Worked example: choosing from films with (110) faces by work function

Here we search 16 films with (110) faces for a work function of 3.2 eV, allowing 0.1 eV either way. Every calculation is a PBE run in VASP, made for one candidate before moving on. We begin with the mean nearest-neighbour distance of each candidate, known from previous calculations and set out below.

```
candidate,crystal structure,film,mean nearest-neighbour distance (Å)
Ga2Ni3Sb2(110),C2/m,3.6 Å,2.369
Nb3W(110),Fm-3m,9.2 Å,2.738
Nb(110),bcc,14.0 Å,2.806
Fe2NiRu(110),P4/mmm,6.3 Å,2.473
TiWSi4(110),F222,8.2 Å,2.489
Fe2Ni3(110),I4/mmm,3.5 Å,2.420
AlNi(110),CsCl type,6.1 Å,2.463
SrAg2(110),Imma,10.3 Å,2.965
Ni2SiGe(110),Pmm2,6.9 Å,2.357
CsNaAu2(110),P4/mmm,8.3 Å,3.165
TaWMo(110),Fmm2,5.3 Å,2.561
MgNiBi(110),half-Heusler,11.1 Å,2.649
Al5As3N2(110),–,"10 Å, N at the surface",2.175
AlGaCoRu(110),P4mm,8.4 Å,2.490
TiRu(110),CsCl type,4.4 Å,2.527
Ni3Se4(110),C2/m,10.4 Å,2.352
```

For films with (110) faces, earlier results indicate that the work function is mostly smaller where the mean nearest-neighbour distance is larger. We let this steer the search. Starting with CsNaAu2(110), the calculation gives 2.9 eV. The result is below the target. The next candidate should have a smaller mean nearest-neighbour distance, and SrAg2(110), at 2.965 Å, gives 3.2 eV. That matches the target of 3.2 eV, so this crystal is the one sought.